Search over share of F replaced by H for the target reflectance at 589 nm of CaF2 (fluorite)

The goal is the share of F replaced by H that brings the reflectance at 589 nm of CaF2 (fluorite) to 3.6 %, with a tolerance of 0.4 %. The runs use r2SCAN in VASP 6.6.1. The search is limited to the settings 0, 37.5, 50, 87.5 and 100 %.

The first run, at 87.5 %, gives 10.2 %.

This is too high, and one run does not show which way to move, so the second run goes to 50 %. It gives 6.4 %.

A straight line through the last two runs reaches the target at about 22 %. The nearest available setting is 37.5 %, which gives 5.7 %.

The last two runs, joined by a straight line, point to roughly 0 %. At 0 %, the nearest available setting, the result is 3.7 %.

That is within the tolerance, which ends the search after four runs.

The table below lists all runs described above in the order in which they were made.

```
share replaced (%)  reflectance at 589 nm (%)
87.5                                     10.2
50                                        6.4
37.5                                      5.7
0                                         3.7
```